Calculations with MACE-MPA-0 in MACE 0.3.16 are used to find, among 12 crystals that contain hafnium, a crystal with a formation energy of -0.567 eV/atom, within 0.100 eV/atom. The candidates are treated one at a time. The following table lists the mean nearest-neighbour distance of the candidates, taken from earlier calculations.

```
candidate          mean nearest-neighbour distance (Å)
Hf4SnO10 (C2/m)                                  2.195
HfTiMo2N2 (Pm)                                   2.094
Zr2HfTiSi8 (Amm2)                                2.548
ZrHf2C3 (Immm)                                   2.326
Sr3ZrHf2O9 (Cmmm)                                2.233
HfTiSi2 (Pmc2_1)                                 2.512
Hf2MoN3 (I4/mmm)                                 2.203
Hf3O (R-3c)                                      2.243
KYHf2O6 (Fm-3m)                                  2.223
Hf2CN (R-3m)                                     2.264
ZrHfCo3NiSi4 (P2)                                2.370
Hf4Ni7Ge6 (Im-3m)                                2.532
```

As earlier results for crystals that contain hafnium show, those with a larger mean nearest-neighbour distance mostly have a higher formation energy as well, and this relationship informs the order in which candidates are examined.

For KYHf2O6, the first crystal considered, the formation energy comes out as -3.214 eV/atom. This value is too low, so a crystal with a larger mean nearest-neighbour distance is considered next: Zr2HfTiSi8, whose mean nearest-neighbour distance is 2.548 Å. It gives -0.607 eV/atom. As this value is within the tolerance of the target, the search is concluded, and this crystal is the one sought.